I search for the pressure that gives SrAl2PbO6 (P4/mmm) a volume per atom of 10.638 Å³ (tolerance 0.020 Å³), calculating with r2SCAN in VASP 6.6.1. The settings available to me are 0, 1.5, 3 and 6 GPa, and no others.

The first setting I try is 0 GPa. Result: 10.732 Å³. The value so far is too high. Since pressure lowers the volume per atom, I moved to 1.5 GPa, which gives 10.636 Å³. That is within the tolerance, so I stop here after two runs.